The aim is to find the share of F replaced by Cl at which CsF (rock salt) attains a lattice parameter a of 6.3022 Å, to within 0.0500 Å. Calculations with PBEsol in Quantum ESPRESSO 7.5 provide the answer. Only the settings 0, 25, 50, 75 and 100 % enter the calculations, so the answer must come from among them.

The first run, at 0 %, gives 5.9455 Å. Because the opening run already sits at the end of the range and falls short of the target, the search can only continue in one direction. The next run uses 50 % and yields 6.5418 Å. A straight line through the last two runs reaches the target at about 30 %. The nearest available setting is 25 %, and it gives 6.2902 Å. At 25 % the calculation yields 6.2902 Å, close enough to 6.3022 Å, so three runs suffice.